# Selecting among crystals that contain niobium by effective hole mass

Here the aim is to find, among 13 crystals that contain niobium, one with an effective hole mass of 1.599 mₑ, within 0.080 mₑ. The calculations use PBE in GPAW and cover one candidate at a time.

For each candidate, the band gap is already known from earlier calculations. The following table gives these values.

| candidate | structure | band gap (eV) |
|---|---|---|
| TaNbH2O6 | R3 | 2.42 |
| Li2NbBiO6 | R3 | 1.45 |
| Li2NbAsO6 | R-3 | 2.23 |
| Y2TaNbO8 | C2 | 3.71 |
| Li2TaNbO6 | C2 | 3.62 |
| NbVO5 | Pmc2_1 | 1.48 |
| NbSbTe5 | Pm | 0.55 |
| NbAlSn2O6 | P4/mmm | 0.60 |
| Y6TaNbO14 | C2/m | 3.02 |
| NaLiNbPS6 | R3 | 0.71 |
| YNbO4 | Cmmm | 2.28 |
| NbVS5 | Pmn2_1 | 0.67 |
| K3Nb2Ag6PS12 | I222 | 1.01 |

Earlier results for crystals that contain niobium show that those with a larger band gap mostly have a larger effective hole mass. This guides the choice.

The search starts with Y2TaNbO8. It gives 1.825 mₑ.

This is too high. So the next candidate should have a smaller band gap. It is Li2TaNbO6, with a band gap of 3.62 eV. It gives 1.580 mₑ.

This meets the target of 1.599 mₑ: Li2TaNbO6 gives 1.580 mₑ. The search needed two runs.